The aim was to find the biaxial strain in the (0001) plane for which Hg2SeS (P3m1) has a mean nearest-neighbour distance of 2.6095 Å, to a tolerance of 0.0020 Å. Calculations were carried out with PBE in VASP. Runs are available at -3, -2, -1 and 0 % and at no other settings.

The search started at 0 %, where the value obtained was 2.6306 Å.
The value obtained so far was too high. Since stretching a crystal usually moves its atoms apart, the next run used -2 %, which gave 2.6098 Å.
With this value inside the tolerance, the search was concluded.